The biaxial strain in the (001) plane is sought at which Ta2Nb2Mo2C3 (C2/m) has a volume per atom of 12.950 Å³, to within 0.060 Å³. The volume per atom is calculated with PBEsol using GPAW. Calculations are available only at the following settings: -3, -1.5, 0, +1.5 and +3 %.

At +3 %, the first run yields 13.796 Å³. It is known that stretching a crystal usually gives it more volume. As the value was too high, the search moved to 0 %, and the result was 13.200 Å³. A straight line through the last two runs reaches the target at about -1.3 %. The nearest available setting is -1.5 %, which gives 12.915 Å³. This meets the target within the tolerance. In total, three runs were needed.